**Mean nearest-neighbour distance of BaO (rock salt) as a function of pressure**

At what pressure does the mean nearest-neighbour distance of BaO (rock salt) reach 2.7391 Å, within 0.0030 Å? Calculations with PET-OMAD-S in UPET answer this. Each run must use one of the listed settings. These are 0, 1.5, 3 and 6 GPa.

At 3 GPa, the first run gives 2.7200 Å. We know that pressure usually brings the atoms closer together. The current value is too low. This points to 0 GPa as the next setting. The result is 2.7551 Å. A straight line through the last two runs reaches the target near 1.4 GPa. The closest available setting is 1.5 GPa. It gives 2.7370 Å. The result matches 2.7391 Å within the tolerance. We stop here.